# Searching crystals of two elements for a wanted minimum direct gap

We look among 11 crystals of two elements for one with a minimum direct gap of 5.28 eV, within 0.20 eV. Each candidate is calculated separately with DD-r2SCANH in VASP. We did not relax the structures again, since they had already been relaxed with r2SCAN+D3(BJ).

As a guide we use the mean atomic mass, known for all candidates and listed below.

| candidate | mean atomic mass (u) |
|---|---|
| HfO2 (CdI2 type) | 70.16 |
| MoSe2 (P6_3/mmc) | 84.63 |
| PdO2 (CdI2 type) | 46.14 |
| MoS2 (P6_3/mmc) | 53.36 |
| BSe (R-3m) | 44.89 |
| SnO2 (CdI2 type) | 50.24 |
| BS (R-3m) | 21.44 |
| C5F4 (P2_1/c) | 15.12 |
| H4C5 (P2_1/c) | 7.12 |
| InSe (R3m) | 96.90 |
| NiO2 (CdI2 type) | 30.23 |

Earlier results for crystals of two elements show that those with a higher mean atomic mass mostly have a smaller minimum direct gap. We use this to decide which candidate to try next. We start with BS and obtain 4.48 eV. With the value too low, the next choice is H4C5, which has a lower mean atomic mass of 7.12 u and gives 5.29 eV. We have found the crystal we were looking for, after two runs.